We look for the biaxial strain in the (010) plane at which Ca3AsN (Pnma) has a mean nearest-neighbour distance of 2.539 Å. A deviation of up to 0.001 Å is accepted. The calculations use PET-MAD-S 1.6 in UPET. The only settings that can be computed are 0, +0.5, +1 and +1.5 %.

At 0 %, the first run gives 2.526 Å. The last value was too low. It is known that stretching a crystal usually moves its atoms apart. We therefore try +0.5 %. With this setting the result is 2.530 Å.

A straight line through the two latest runs suggests about +1.63 %. The run is made at +1.5 %, the closest available setting. It gives 2.539 Å. The result falls inside the tolerance. The search is complete.